Which of the 12 films with (100) faces that contain sulfur has an ionisation energy of 6.7 eV, to within 0.1 eV? The ionisation energy is calculated for one candidate at a time with HSE06@PBE in GPAW 26.7.0. Structural relaxation was carried out separately, using r2SCAN, before the properties were calculated.

The candidates and their band gap, as found in earlier calculations, are as follows.

| candidate | crystal structure | film | band gap (eV) |
|---|---|---|---|
| ZnCd2SeS2(100) | I-4m2 | 4.1 Å | 2.868 |
| Pb4Te3S(100) | C2/m | 21.8 Å | 1.158 |
| Mg2SeS(100) | Pmmn | 3.8 Å | 2.897 |
| KAuS(100) | Cmcm | 12.5 Å | 2.966 |
| Cd2SeS(100) | Pmn2_1 | 8.4 Å | 2.317 |
| SrAgSF(100) | P4/nmm | 4.0 Å | 2.271 |
| Cd3SeS2(100) | Imm2 | 4.2 Å | 2.924 |
| MgCd2S3(100) | Pmn2_1 | 6.1 Å | 3.149 |
| ZnCd2Se2S(100) | I-4m2 | 4.2 Å | 2.864 |
| Pb2SeS(100) | P4/nmm | 4.2 Å | 2.240 |
| ZrSO(100) | P4/nmm | 3.6 Å | 3.298 |
| Zn3TeSeS(100) | Imm2 | 6.1 Å | 2.397 |

In earlier results for films with (100) faces that contain sulfur, crystals whose band gap is larger mostly have an ionisation energy that is higher as well. This trend steers the search. We begin with Zn3TeSeS(100), which gives 5.8 eV. Since the value is too low, MgCd2S3(100) is tried next because of its larger band gap of 3.149 eV. Its result is 6.7 eV. At 6.7 eV, the value for MgCd2S3(100) is within tolerance, completing the search after two runs.